Question: at what biaxial strain in its plane is the mean nearest-neighbour distance of TaS2 (single layer) equal to 2.500 Å, within 0.002 Å? Method: PET-OMat-S calculations with UPET. Only the settings -2, -1, 0, +1 and +2 % are available for runs.

The search begins at -2 %, which gives 2.467 Å. Because stretching a crystal usually moves its atoms apart, a value that is too low points to 0 %. That run gives 2.484 Å. Draw a straight line through the last two results: it hits the target near +1.9 %. The nearest setting we can use is +2 %, and it gives 2.501 Å. The result is within the tolerance, so no more runs are needed. The search took three runs.